The biaxial strain in the (010) plane is varied for AlGaIn2N4 (Pm). The aim is a density of 5.684 g/cm³, with a tolerance of 0.010 g/cm³. MACE computes each run with MACE-MPA-0. We can run the calculation at 0, +1, +2 and +3 %, and at no other setting.

The first run is at 0 %. It gives 5.931 g/cm³. The value so far is too high. We know that stretching a crystal usually lowers its density. The next setting is therefore +2 %. It gives 5.769 g/cm³. From the last two runs, a straight line gives about +3.0 %. We take +3 %, the nearest setting. It returns 5.686 g/cm³. The result is close enough to 5.684 g/cm³. No further run is needed.